Searching among crystals that contain gallium for a wanted band gap

Which of 13 crystals that contain gallium has a band gap of 2.878 eV, within 0.100 eV? To find out, I calculated the band gap for one candidate at a time. I used PBEsol in the unnamed plane-wave code. For each candidate, the volume per atom is already known from earlier work. The table shows these values.

```
candidate   structure  volume per atom (Å³)
GaIn3Sb2N2         Pm                  22.2
Sc3AlGa2N6       C2/m                  10.3
AlGa2BN4         P3m1                   9.8
Al4GaInN6          Cm                  11.4
Y2AlGaNi8        Cmmm                  13.6
GaAuS2          I-42d                  20.8
Ba2TaGaO6       Fm-3m                  12.9
GaInSb2        Pmn2_1                  31.5
GaPb2SbO6      P4/mmm                  12.5
GaIn3Sb4          R3m                  33.1
Ga3In5Au4       P-43m                  21.8
Ba3Ga2O6       I4/mmm                  15.2
AlGa3P4           R3m                  20.2
```

Among crystals that contain gallium, a larger volume per atom mostly goes with a smaller band gap. This is known from earlier results. It helps us choose the next candidate. The first crystal to be calculated is GaAuS2. It gives 0.000 eV. This is too low. The next choice is AlGa2BN4, which has a smaller volume per atom of 9.8 Å³. Its result is 2.856 eV. The result lies within the tolerance. This crystal is the answer, found after two runs.